## Identifying a crystal with the required band gap among crystals that contain tellurium

This section describes a search among 9 crystals that contain tellurium for one whose band gap equals 1.34 eV, within 0.04 eV. Each candidate is calculated individually with HSE06@PBE in GPAW 26.7.0. The geometries were taken from an earlier relaxation carried out with LDA.

The following table lists the candidates and their known mean atomic mass.

| candidate | mean atomic mass (u) |
|---|---|
| NaLiZn3Te4 (F-43m) | 81.8 |
| MgCdTe2 (P3m1) | 98.0 |
| ZnCd3Te4 (P-43m) | 114.1 |
| MgZnCd2Te4 (I-4) | 103.1 |
| ZnCd3TeSe2S (Cm) | 90.0 |
| Be6Te5Se (Cm) | 64.3 |
| WTeO6 (P4mm) | 50.9 |
| Cd5HgTe6 (P3m1) | 127.4 |
| NaLiZn3Te4 (P-43m) | 81.8 |

Previous calculations on crystals that contain tellurium show a tendency for the band gap to be smaller when the mean atomic mass is higher. This tendency informs the choice of the next candidate. The search begins with NaLiZn3Te4 (P-43m). Its band gap is calculated to be 2.02 eV. This is too high, so a crystal with a higher mean atomic mass is chosen next: ZnCd3Te4, with a mean atomic mass of 114.1 u. It gives 1.76 eV. Being above the target, this result points to a crystal with a higher mean atomic mass. Cd5HgTe6, whose mean atomic mass is 127.4 u, gives 1.18 eV. No candidate remains to be evaluated within the expected interval. The results obtained and the selection rule place the mean atomic mass of the wanted crystal between 114.1 u and 127.4 u, and no untried candidate lies there. The nearest value found was 1.18 eV, for Cd5HgTe6.